# A screen of crystals of space group R3m for a chosen effective electron mass

Which of 14 crystals of space group R3m has an effective electron mass of 0.297 mₑ, within 0.030 mₑ? We calculate the effective electron mass with PBEsol in CP2K 2026.2, one candidate at a time. These calculations start from structures relaxed with r2SCAN.

The table lists the band gap for each candidate. These values come from earlier calculations.

```
candidate    band gap (eV)
Ca2ZrHfO6             3.64
Al5B2As7              0.41
Al2In3As3P2           0.55
NaAsNF                1.32
K2TaNbO6              2.13
Al2In3P5              1.09
ScZn3InO6             1.00
Al5As3P2              1.25
KLiNb2O6              2.53
CsKNb2O6              2.78
Cs2SnBr3Cl3           1.82
NaAsBrN               0.92
Si2GeN4               2.53
Al3In2P5              1.01
```

We use a trend from earlier results. In crystals of space group R3m, the effective electron mass is mostly larger when the band gap is larger.

The first candidate is K2TaNbO6. Its effective electron mass comes out at 0.546 mₑ. Too high. We move to a smaller band gap and pick Al5As3P2, whose band gap is 1.25 eV. This gives 0.316 mₑ. This crystal meets the target of 0.297 mₑ. The search ends after two runs.